Calculations with PET-OMat-S in UPET are used to find a biaxial strain in the (010) plane for CoNi2PtSi4 (Pm). At that setting, the volume per atom should equal 12.956 Å³ within 0.010 Å³. Only the settings -2, -1, 0, +1 and +2 % can be computed. Values between them are not available.

The first run, at -1 %, gives 12.815 Å³. So far the result is too low. It is known that stretching a crystal usually gives it more volume. The search therefore moves to +1 %. The value there is 12.918 Å³. Drawing a straight line through the last two points, we expect the target near +1.7 %. The run at +2 %, the nearest setting, gives 12.959 Å³. The result is close enough to 12.956 Å³. The search is complete after three runs.